## Pressure as a means to set the density of CdS (zinc blende)

The aim here is to find the pressure that gives CdS (zinc blende) a density of 5.27 g/cm³, within 0.02 g/cm³. All runs use Stillinger-Weber, in LAMMPS 22 Jul 2025. Runs are available only at 0, 2, 4 and 6 GPa.

The first run, at 4 GPa, gives 5.13 g/cm³.

So far the value is too low. It is known that pressure raises the density. The search therefore moves to 6 GPa, which gives 5.27 g/cm³. That is within the tolerance, so no further run is needed.